Goal: find the biaxial strain in the (100) plane at which the volume per atom of NiPdSi2 (P2_1) reaches 13.006 Å³, within 0.020 Å³. Calculated with PBEsol in SIESTA 5.4.2. Settings are limited to 0, +1.5, +3 and +4.5 %. Other values cannot be run.

Started at 0 %. Result: 12.676 Å³. So far the value is too low. We know that stretching a crystal usually gives it more volume. That points to +3 %, which gives 13.011 Å³. Close enough to 13.006 Å³. Search done after two runs.